### Identifying a crystal with a specified band gap among crystals that contain gallium

Among 13 crystals that contain gallium, a crystal is sought whose band gap lies within 0.10 eV of 1.52 eV. The band gap is obtained candidate by candidate from PBEsol calculations in SIESTA. Prior to these calculations, the crystal structures had been relaxed with r2SCAN.

The mean atomic mass of each candidate is already known and is listed in the following table.

```json
[
  {"candidate": "GaAl3N4", "structure": "Cm", "mean atomic mass (u)": 25.8},
  {"candidate": "AlGa3P4", "structure": "R3m", "mean atomic mass (u)": 45.0},
  {"candidate": "GaIn5As6", "structure": "P3m1", "mean atomic mass (u)": 91.1},
  {"candidate": "Ga2In2AsN3", "structure": "P3m1", "mean atomic mass (u)": 60.8},
  {"candidate": "Ga8AgAu", "structure": "C222", "mean atomic mass (u)": 86.3},
  {"candidate": "Al2Ga4As3P3", "structure": "P1", "mean atomic mass (u)": 54.2},
  {"candidate": "Nb2GaC", "structure": "P6_3/mmc", "mean atomic mass (u)": 66.9},
  {"candidate": "MgZnGa2In2O8", "structure": "Pm", "mean atomic mass (u)": 41.9},
  {"candidate": "Li2Ga", "structure": "Cmcm", "mean atomic mass (u)": 27.9},
  {"candidate": "Sc4GaN5", "structure": "R-3m", "mean atomic mass (u)": 32.0},
  {"candidate": "Li2AlGaO4", "structure": "Pc", "mean atomic mass (u)": 21.8},
  {"candidate": "YSc2Ga2InN6", "structure": "Cm", "mean atomic mass (u)": 43.1},
  {"candidate": "Al2GaIn3N6", "structure": "Cm", "mean atomic mass (u)": 46.0}
]
```

Within crystals that contain gallium, earlier results suggest that the band gap is mostly smaller where the mean atomic mass is higher. The candidates are chosen with this in mind.

1. The first candidate is Al2Ga4As3P3, whose band gap comes out as 1.39 eV.
2. As the value is too low, the search moved to a lower mean atomic mass, taking Al2GaIn3N6 (46.0 u). The outcome was 0.98 eV.
3. The result for Al2GaIn3N6 moved away from the target, contrary to the rule of thumb, which indicates that mean atomic mass is not the only factor. The search continues. Since the value falls short of the target, the next candidate was chosen with a lower mean atomic mass. This is MgZnGa2In2O8, at 41.9 u, and the result was 1.56 eV.

The result matches the target of 1.52 eV, so this is the crystal that was looked for.